The task is to find, among 12 crystals of space group P-6m2, a crystal whose maximum zone-centre phonon frequency without LO shift is 746 cm⁻¹, with a tolerance of 20 cm⁻¹. Each candidate is calculated in turn using PBEsol in the unnamed plane-wave code.

The mean atomic mass is already known for every candidate and is listed in the table below.

```
candidate  mean atomic mass (u)
AlGaIn2S6                    52
V2W3C5                       71
SrCdGe                       91
Sc2GaInO6                    37
In2Ni3Pd                     85
Ti4InSnC2                    56
SiCO4                        17
Pt2SeS                      125
Ru2Mo3N5                     56
Ag3Rh                       107
TaWCN                        98
SrPtSb                      135
```

Among crystals of space group P-6m2, a higher mean atomic mass has mostly gone together with a lower maximum zone-centre phonon frequency without LO shift in earlier results, and this is used to choose among the candidates. The first candidate is Pt2SeS, whose maximum zone-centre phonon frequency without LO shift comes out as 174 cm⁻¹. Since the value falls short of the target, the next candidate should have a lower mean atomic mass. This is V2W3C5, at 71 u, which yields 746 cm⁻¹. Since this agrees with 746 cm⁻¹, the crystal sought has been found, after two runs.